The pressure at which NaAuTe4 (P2/c) reaches a given lattice parameter a

At what pressure does the lattice parameter a of NaAuTe4 (P2/c) come to 9.45 Å, within 0.03 Å? This is answered by calculations with PBE, carried out in VASP 6.6.1. The data set contains runs for 0, 2, 4 and 8 GPa, and for no other settings.

The first run, at 0 GPa, gives 9.60 Å. So far the value is too high. It is known that pressure usually shortens the lattice parameters. This points to 2 GPa as the next setting, and the run there gives 9.43 Å. Since this falls within the tolerance, the search is complete. If one interpolates between the runs, a value of exactly 9.45 Å corresponds to about 1.76 GPa.